# Volume per atom of TaN (WC type) as a function of biaxial strain in the (0001) plane

Question: at which biaxial strain in the (0001) plane does the volume per atom of TaN (WC type) reach 10.822 Å³, within 0.040 Å³? We answer this with PBEsol calculations in the unnamed plane-wave code. Runs are only possible at -2.4, -1.2, 0, +1.2 and +2.4 %.

Starting point: 0 %. This gives 10.628 Å³.

The last result is too low. The relevant physics is that stretching a crystal usually gives it more volume. +1.2 % lies on the side this suggests. Its result is 10.838 Å³.

That is within the tolerance of the target. The search ends here.